## Crystals of three elements: locating a crystal with a prescribed maximum zone-centre phonon frequency without LO shift

To identify a crystal with a maximum zone-centre phonon frequency without LO shift of 525.97 cm⁻¹ (tolerance 20.00 cm⁻¹) among 11 crystals of three elements, r2SCAN calculations were run in the unnamed plane-wave code for one candidate at a time. For each candidate, the mean nearest-neighbour distance was already available from earlier calculations and is listed here.

```
candidate         structure  mean nearest-neighbour distance (Å)
BaPtSb                P-6m2                                 2.96
ZnSnP2                P-4m2                                 2.41
Mg5Zn2O7               C2/m                                 2.09
NbRuSi         half-Heusler                                 2.55
TlAgTe                 Pnma                                 3.00
Al3SbAs2               P3m1                                 2.49
Sr6SnO8               Fm-3m                                 2.35
TiMoGe2                P4mm                                 2.67
Al7Sb3As4               R3m                                 2.51
SrTiO3     cubic perovskite                                 2.12
ScVO4                I4_1/a                                 1.80
```

Earlier results for crystals of three elements had shown a tendency for those with a larger mean nearest-neighbour distance to have a lower maximum zone-centre phonon frequency without LO shift, and the search made use of this.

The first candidate was NbRuSi, for which the maximum zone-centre phonon frequency without LO shift came out as 259.73 cm⁻¹. As the last result was too low, the search moved to a smaller mean nearest-neighbour distance and took Mg5Zn2O7 (2.09 Å), giving 591.15 cm⁻¹. The straight line through the previous two results reached the target at a mean nearest-neighbour distance of about 2.18 Å. Among those left, SrTiO3 was nearest, at 2.12 Å, and its result was 535.32 cm⁻¹. This crystal met the requirement, and the search ended after three runs.